Task: find the biaxial strain in the (001) plane at which the mean nearest-neighbour distance of WMoSe2S2 (Pm) reaches 2.4524 Å, within 0.0004 Å. Calculations use GFN1-xTB in tblite. Calculations are restricted to the settings -1.5, -1, -0.5 and 0 %.

At −1.5 %, the first calculation yields 2.4493 Å. Status: the value is too low. It is known that stretching a crystal usually moves its atoms apart. Setting −0.5 % lies on the side this indicates, and its result is 2.4552 Å.

Fitting a straight line to the last two results puts the target near −0.97 %. A run at −1 %, the nearest available setting, yields 2.4522 Å. This agrees with the target within tolerance, which ends the search.